Among 11 crystals that contain niobium, we searched for one with a maximum zone-centre phonon frequency without LO shift of 662.6 cm⁻¹ to within 10.0 cm⁻¹. Each candidate was calculated in turn with rev-vdW-DF2 as implemented in CP2K.

For each candidate, the mean nearest-neighbour distance has been calculated previously. The values are collected below.

```
candidate  structure  mean nearest-neighbour distance (Å)
NbC         P6_3/mmc                                2.140
NbWMo2S8        Pmm2                                2.428
Nb2SnS6        P-3m1                                2.521
TiNbCN        P4/mmm                                2.186
TaNbS4         P-6m2                                2.475
NbC        rock salt                                2.245
NbMoS4         P-6m2                                2.455
TaNbW2         F-43m                                2.790
TaNbP2          Imm2                                2.537
Nb2AlCu         Pmmm                                2.751
NbWTe4         P-6m2                                2.794
```

The search is guided by a trend seen in earlier results for crystals that contain niobium. In these, a larger mean nearest-neighbour distance is mostly accompanied by a lower maximum zone-centre phonon frequency without LO shift.

1. The first candidate was NbC (rock salt), with a maximum zone-centre phonon frequency without LO shift of 518.4 cm⁻¹.
2. The last result fell short of the target. We therefore moved to a smaller mean nearest-neighbour distance and calculated NbC (P6_3/mmc) (2.140 Å), obtaining 660.1 cm⁻¹.

It is therefore the crystal that was looked for. The search required two runs.